For BiSb3Te5Se (Cm), we seek the biaxial strain in the (100) plane that yields a density of 6.994 g/cm³ to within 0.010 g/cm³, by means of SevenNet-0+D3(BJ) calculations in SevenNet. No settings other than -4.5, -3, -1.5 and 0 % were included in the calculations.

Starting at 0 %, we obtain 6.906 g/cm³.
The present value is too low. Because stretching a crystal usually lowers its density, the appropriate next setting is -1.5 %, and this yields 6.991 g/cm³.
Agreement with 6.994 g/cm³ is thus achieved within the tolerance, concluding the search after two runs.